Which strain along [010] under uniaxial stress gives AlGaInP3 (Cm) a volume per atom of 23.125 Å³? A result within 0.010 Å³ counts as a hit. Runs are made with GFN1-xTB in tblite. The calculations can be done only at -1, -0.5, 0, +0.5 and +1 %.

The first run is at -1 %. It gives 22.975 Å³.

Our value is too low. It is known that stretching a crystal usually gives it more volume. This points to 0 % as the next setting. With 0 %, the value is 23.072 Å³.

A straight line through the last two runs reaches the target at about +0.55 %. The nearest available setting is +0.5 %. It gives 23.121 Å³.

This result matches 23.125 Å³ within the tolerance. So the search is complete.